Finding a crystal with a set minimum direct gap among crystals of space group I-4m2 that contain arsenic

The question is which of 8 crystals of space group I-4m2 that contain arsenic reaches a minimum direct gap of 0.78 eV, within 0.04 eV. We answer it by calculating one candidate after the other with HSE06 in VASP. The crystal structures used here had been relaxed beforehand with PBEsol. The table below lists the mean atomic mass of each candidate, which is already known.

\begin{tabular}{lr}
\hline
candidate & mean atomic mass (u) \\
\hline
Al5Sb3As2 & 65.0 \\
In3As2P & 87.5 \\
Al2BAsP2 & 33.6 \\
AlIn4As5 & 86.1 \\
Ga3Sb2As & 87.9 \\
Ga3As2P & 65.0 \\
Al2InAs3 & 65.6 \\
Al3As2P & 43.6 \\
\hline
\end{tabular}

For crystals of space group I-4m2 that contain arsenic, earlier results suggest that mean atomic mass and minimum direct gap mostly move in opposite directions. A candidate with a higher mean atomic mass is therefore likely to have a smaller minimum direct gap, and we choose accordingly.

1. We begin with AlIn4As5, for which the calculation gives 0.86 eV.
2. Too high, then, and so the next candidate should have a higher mean atomic mass. We take Ga3Sb2As (87.9 u) and find 0.78 eV.

That is close enough to the target of 0.78 eV, so this crystal is our answer.